Which of 9 crystals of space group R-3m has a minimum direct gap of 9.18 eV, within 0.20 eV, is determined by calculating the minimum direct gap for one candidate at a time with GLLB-SC in GPAW 26.7.0. The geometries used here were obtained from an earlier relaxation with rev-vdW-DF2.

Known values of mean atomic mass for all candidates are given in the following table.

```
candidate  mean atomic mass (u)
Bi2TeSe2                  140.7
PbBr2                     122.3
Sb2TeSe2                  105.8
PbI2                      153.7
Pb3P2O8                    62.4
ZnCl2                      45.4
CdSnF4                     51.2
GeI2                      108.8
CaCl2                      37.0
```

Earlier results for crystals of space group R-3m show that those with a higher mean atomic mass mostly have a smaller minimum direct gap. For crystals of space group R-3m, this is used to guide the choice.

The search starts with Sb2TeSe2, which gives 0.58 eV.

A lower mean atomic mass is sought because the last value is too low. The candidate CaCl2 (37.0 u) is taken and gives 9.17 eV.

This crystal is therefore the one sought, and the search ends after two runs.